Finding the number of layers that gives MoSe2 (P6_3/mmc) the wanted band gap

Task: find the number of layers at which the band gap of MoSe2 (P6_3/mmc) reaches 0.97 eV, within 0.03 eV. We answer this with LDA calculations in SIESTA 5.4.2. Structure relaxation was a separate step. It used another method, rev-vdW-DF2. Only the settings 1, 2, 3 and 4 layers can be used for the runs.

The search starts at 3 layers, with a result of 1.03 eV. The value is too high. We do not yet know the direction. A second run at 4 layers gives 0.96 eV. The result is within the tolerance. The search is done.